The biaxial strain in the (0001) plane at which MoSeS (P6_3mc) reaches a given volume per atom

At what biaxial strain in the (0001) plane does the volume per atom of MoSeS (P6_3mc) come to 18.853 Å³, within 0.030 Å³? This is answered by calculations with PBE+D3(BJ), carried out in GPAW 26.7.0. Calculations exist at 0, +0.75, +1.5 and +2.25 %. Settings in between were not run.

The first run, at 0 %, gives 18.381 Å³.

The value so far is too low. Since stretching a crystal usually gives it more volume, the next run uses +1.5 %, which gives 18.833 Å³. That lies close enough to the target of 18.853 Å³, so no further runs are needed.